### Looking through point defects in crystals that contain silicon for a crystal of the right change in volume per atom

Here the search is over 9 point defects in crystals that contain silicon for a change in volume per atom of 2.1 %, allowing 0.1 %. The calculations are done one at a time with LDA in CP2K.

Earlier calculations give the distance to the site's neighbours for every candidate, listed below.

\begin{tabular}{lrrr}
\hline
candidate & crystal structure & defect & mean distance to neighbours (Å) \\
\hline
Si3Ge4Sn & Amm2 & 25\% Sb, +2.4\% biaxial strain in the (001) plane & 2.6454 \\
SiGe & P3m1 & 4.17\% Sb & 2.5889 \\
SiGe2Sn & I-42d & Sb-doped, cell of 32 atoms & 2.6810 \\
CdSiP2 & I-42d & Zn-doped, cell of 32 atoms & 2.3145 \\
Si2GeSn & P3m1 & 25\% In & 2.7220 \\
Si3Ge5 & P3m1 & 16.7\% Ga & 2.4300 \\
Si4GeSn3 & R3m & 25\% Al & 2.6439 \\
Si4Ge3Sn & P3m1 & 25\% Al & 2.4480 \\
Si5Ge2SnC2 & R3m & 16.7\% B & 2.1190 \\
\hline
\end{tabular}

For point defects in crystals that contain silicon, earlier results show that those with a larger distance to the site's neighbours mostly have a larger change in volume per atom. That helps decide which candidate to try next.

The first candidate is SiGe with 4.17% Sb, with a change in volume per atom of 1.2 %. That is too low, so the next candidate should have a larger distance to the site's neighbours: Si2GeSn with 25% In, with 2.7220 Å. It gives 5.2 %. From a straight line through the two most recent results, the target should sit at a distance to the site's neighbours of about 2.6188 Å. The best match left is Si4GeSn3 with 25% Al at 2.6439 Å, giving 2.0 %. With this result the crystal counts as a match for 2.1 %, and no further candidates need to be checked.